### Target band gap of TeSeO4 (Ima2): scan over biaxial strain in the (100) plane

Calculations with PBEsol in VASP were used to find the biaxial strain in the (100) plane giving TeSeO4 (Ima2) a band gap of 2.42 eV, within 0.02 eV. The set of settings was fixed in advance at -4.5, -3, -1.5 and 0 %, so runs could be made at these values only.

The first run, at 0 %, gave 2.73 eV. After the first run at an extreme setting gave a value that was too high, the search was limited to settings on one side. The result for -3 % was 2.53 eV. A straight line through the last two runs reached the target at about -4.6 %. The nearest setting available, -4.5 %, gave 2.41 eV. With this the target was reached within the tolerance. The search took three runs in total.